Which of 17 crystals of space group Cm has a minimum direct gap of 4.074 eV, within 0.090 eV? To answer this, we calculate the minimum direct gap of one candidate after another with LDA in Quantum ESPRESSO. All structures entered the calculations in the form obtained from an earlier relaxation with PBEsol. The known values of the mean atomic mass for the candidates are given in the following table.

```
candidate   mean atomic mass (u)
AlInO3                     37.96
AlGa5N6                    38.30
GaInN2                     53.14
ZrSnPb2O6                  72.03
YAs3O8                     36.81
Y3Sc2InN6                  46.29
NaLiAs2Se4                 61.96
HfIn2SiO7                  49.84
PbH2O2                     48.24
SiGe                       50.36
KLiMoO4                    29.43
Cd4HgS5                    81.05
Cd4HgTe5                  128.82
GaInO3                     46.51
Sc2AlGaN4                  30.33
Sn4Se3S5                   72.67
Al2GaSb2As                 73.69
```

Earlier results for crystals of space group Cm show that those with a higher mean atomic mass mostly have a smaller minimum direct gap. This guides the choice of the next candidate.

The first candidate is Al2GaSb2As. Its minimum direct gap comes out as 0.704 eV.

The value lies below the target, which points to a crystal with a lower mean atomic mass. For Sc2AlGaN4, with 30.33 u, the result is 1.414 eV.

The result falls short of the target. We therefore turn to KLiMoO4, whose mean atomic mass is lower at 29.43 u, and obtain 4.027 eV.

This crystal is therefore the one sought, and the search ends here.